**Candidates among crystals that contain cadmium with a prescribed minimum direct gap**

Among 8 crystals that contain cadmium, a crystal with a minimum direct gap of 0.95 eV, within 0.08 eV, is sought. Calculations with WC in FLEUR are carried out for one candidate after another. The crystal structures had been relaxed with PBEsol before these calculations. The following table gives the known mean atomic mass of each candidate.

```
candidate           structure  mean atomic mass (u)
RbCdBr3      cubic perovskite                  87.5
ZnCdSe2                 P-4m2                  83.9
Cd3Br2Cl2F2              Fmmm                  67.3
CdPb3Se4                 R-3m                 131.2
ZnCd2S3                  P3m1                  64.4
MgAl4CdO8               F-43m                  26.6
MgBeCd2Te4               P3m1                  96.1
CdF2                   rutile                  50.1
```

Earlier results for crystals that contain cadmium show that those with a higher mean atomic mass mostly have a smaller minimum direct gap. This was used to guide the choice of candidates. The calculation for the first candidate, RbCdBr3, yields 1.23 eV. With the result too high, MgBeCd2Te4 is taken next, as its mean atomic mass of 96.1 u is higher. It gives 1.19 eV. Since the value is too high, a candidate with a higher mean atomic mass is chosen. CdPb3Se4 (131.2 u) gives 0.32 eV. The search is concluded without a match. From the results obtained and the rule used to guide the search, the wanted crystal is expected to have a mean atomic mass between 96.1 u and 131.2 u, but none of the untried candidates falls within this interval. The closest value found was that of MgBeCd2Te4, 1.19 eV.